Volume per atom of TaWN2 (P-6m2) as a function of biaxial strain in the (0001) plane

PET-OMat-S calculations with UPET locate the biaxial strain in the (0001) plane giving TaWN2 (P-6m2) a volume per atom of 10.272 Å³ (tolerance 0.020 Å³). The accessible settings are restricted to -3.6, -2.4, -1.2 and 0 %.

The first run, at -2.4 %, gives 10.402 Å³. Because stretching a crystal usually gives it more volume, a value that is too high points to -3.6 %. It gives 10.261 Å³. This is within tolerance, and the search ends.